Target: a Fermi velocity of 7.290 ×10⁵ m/s for SiSn2C (R3m), within 0.050 ×10⁵ m/s. Parameter: pressure. Method: rev-vdW-DF2 in Quantum ESPRESSO. Calculations are available only at the following settings: 0, 2, 4 and 6 GPa.

At 0 GPa, the calculated value is 6.941 ×10⁵ m/s. Starting from an end setting gave a result that is too low. The search therefore proceeds in the one direction left open, to 4 GPa, where the result is 7.619 ×10⁵ m/s. A straight line through the last two points meets the target at about 2.1 GPa, so the next run is at 2 GPa, the nearest available setting. It gives 7.310 ×10⁵ m/s. This meets the target of 7.290 ×10⁵ m/s within the tolerance, and the search stops here.

The runs described above are listed below in the order in which they were performed.

| pressure (GPa) | mean Fermi velocity (×10⁵ m/s) |
|---|---|
| 0 | 6.941 |
| 4 | 7.619 |
| 2 | 7.310 |